The search covers 11 crystals that contain titanium for a density of states near the Fermi level of 1.07 states/eV per atom ± 0.03 states/eV per atom. Each candidate is calculated separately with PBE in VASP.

For each candidate, the mean nearest-neighbour distance is available from earlier calculations. The values are as follows.

\begin{tabular}{lr}
\hline
candidate & mean nearest-neighbour distance (Å) \\
\hline
TiCr3O6 (R3) & 1.9732 \\
Zr2TiAl (Heusler) & 2.9608 \\
Ti2Al3Co3 (P-4m2) & 2.6137 \\
TiSbTe2Se2 (Pm) & 2.6806 \\
TiMoN2 (P6\_3/mmc) & 2.1559 \\
Ti2RhRu (P4/mmm) & 2.6768 \\
TiAl2Co (Heusler) & 2.6246 \\
La2TiRuO6 (P4/mmm) & 2.1169 \\
LaYTi2O6 (P4/mmm) & 2.1121 \\
TiNi (Cmcm) & 2.5437 \\
TiNbMo2 (Cmmm) & 2.7220 \\
\hline
\end{tabular}

The choice is guided by earlier results for crystals that contain titanium: where the mean nearest-neighbour distance is larger, the density of states near the Fermi level is mostly higher as well.

Starting with Ti2RhRu, the calculated density of states near the Fermi level is 0.82 states/eV per atom.

To raise the value, Zr2TiAl (mean nearest-neighbour distance 2.9608 Å, so larger) is tried: 1.16 states/eV per atom.

The value is too high. TiNbMo2, whose mean nearest-neighbour distance is smaller at 2.7220 Å, gives 1.09 states/eV per atom.

That meets the target within the tolerance. This crystal is the one sought, and the search ends here.